At which biaxial strain in the (001) plane does the band gap of CaLi2GeO4 (I-42m) come to 4.923 eV, within 0.008 eV? I answered this with calculations using r2SCAN+rVV10 in VASP. Only -1.5, -1, -0.5 and 0 % can be used as settings.

The first run, at 0 %, gives 4.863 eV. The value from the first run, taken at an end of the range, was too low. The settings left to try all lie on the same side of it. Of these, -0.5 % is next, with a result of 4.905 eV. Since the last step did not go far enough, I moved on to -1 % and obtained 4.947 eV. The search ends without a setting inside the tolerance. Settings -1 % and -0.5 % are neighbours and bracket the target of 4.923 eV, yet both miss it. I report -0.5 % as the closest, giving 4.905 eV, and a linear interpolation between -1 % and -0.5 % places the target at roughly -0.71 %.